Using PBEsol in the unnamed plane-wave code, we look for the isotropic strain at which TaN (rock salt) has a volume per atom of 10.44 Å³, give or take 0.08 Å³. We can only run the calculation at -5.01, -2.47, -0.71 and 0 %.

To begin with, we calculate at -2.47 % and get 9.71 Å³.

The value so far is too low. Since a stretched lattice has more volume per atom, the next setting to try is -0.71 %, which gave 10.25 Å³.

A linear estimate based on the last two runs gives about -0.09 %. The closest available choice is 0 %, which yields 10.47 Å³.

This is close enough to the target of 10.44 Å³, and the search ends after three runs.

All of the runs mentioned above are gathered in the following table, in the order they were made.

```
strain (%)  volume per atom (Å³)
-2.47                       9.71
-0.71                      10.25
0                          10.47
```